Here the goal is a surface energy of 3.34 J/m², to within 0.05 J/m², and the candidates are 9 films that contain tungsten. Using PET-OMAD-S in UPET, we calculate them one at a time.

We can start from earlier results, which give the following values of mean nearest-neighbour distance for the candidates.

| candidate | crystal structure | film | mean nearest-neighbour distance (Å) |
|---|---|---|---|
| NbW(100) | Cmmm | 11.3 Å | 2.70 |
| CuW(110) | P4/mmm | 14.9 Å | 2.57 |
| TiWSi4(010) | Amm2 | 10.0 Å | 2.52 |
| W2MoSi4Ge2(010) | Imm2 | 14.7 Å | 2.58 |
| W3Si5Ge(100) | Fmm2 | 4.6 Å | 2.53 |
| Ta4WC5(100) | I4/m | 7.1 Å | 2.09 |
| W2Mo(10-10) | CdI2 type | 15.4 Å | 2.64 |
| WMoSi2Ge2(010) | Cmmm | 16.2 Å | 2.59 |
| NbWSi2Ge2(010) | Cm | 4.9 Å | 2.56 |

Among films that contain tungsten, a larger mean nearest-neighbour distance has mostly gone together with a higher surface energy in earlier results. That helps decide which candidate to try. The first candidate is W2MoSi4Ge2(010), with a surface energy of 2.37 J/m². The value lies below the target. A crystal with a larger mean nearest-neighbour distance should help, so NbW(100) (2.70 Å) is next, giving 3.32 J/m². With this result, the search is over: this is the crystal we wanted, found after two runs.